**Tuning the density of MgCu2 (cubic Laves) by strain along [001] under uniaxial stress**

The question is at which strain along [001] under uniaxial stress the density of MgCu2 (cubic Laves) equals 5.937 g/cm³, to within 0.004 g/cm³. It is answered by r2SCAN calculations carried out in the unnamed plane-wave code. Runs are available only at the following settings: 0, +1.5, +3 and +4.5 %.

First run: setting 0 %, result 5.965 g/cm³. Because stretching a crystal usually lowers its density, and the value obtained so far is too high, the search moves to +1.5 %. This run gives 5.938 g/cm³. This value lies within the tolerance around the target of 5.937 g/cm³, so the search stops here.